A search of crystals that contain aluminium for a prescribed band gap

This entry searches 10 crystals that contain aluminium for a band gap of 3.0 eV, allowing a deviation of 0.1 eV. Each candidate is calculated separately with LDA in SIESTA 5.4.2. Structural relaxation preceded these calculations and was carried out with PBEsol. The following table gives the mean atomic mass of every candidate, which is available beforehand:

| candidate | structure | mean atomic mass (u) |
|---|---|---|
| ScAl2GaInN5 | Cm | 35 |
| BaHfAl2O6 | P4/mmm | 47 |
| Al2Ga2SbN3 | Pm | 45 |
| AlGaSbN | P3m1 | 58 |
| TiNbAl2Co8 | P3m1 | 56 |
| AlCuRh | P3m1 | 64 |
| Al2GaInSb4 | Cm | 91 |
| GaAl3N4 | P-43m | 26 |
| Al4GaN5 | R-3m | 25 |
| Al2GaBP4 | Cm | 32 |

Among crystals that contain aluminium, a higher mean atomic mass has generally gone together with a smaller band gap in earlier results, and the search makes use of this. For BaHfAl2O6, the first candidate, the calculation yields 2.0 eV. As the result falls short of the target, the next candidate should have a lower mean atomic mass. Al2GaBP4, with 32 u, gives 0.7 eV. For Al2GaBP4, the value departs from the target rather than approaching it, which shows that the mean atomic mass is not all that matters. The search goes on. Since the value is too low, Al4GaN5 is calculated next, its mean atomic mass (25 u) being lower. The result is 3.0 eV. This crystal is the one sought, and the search concludes after three runs.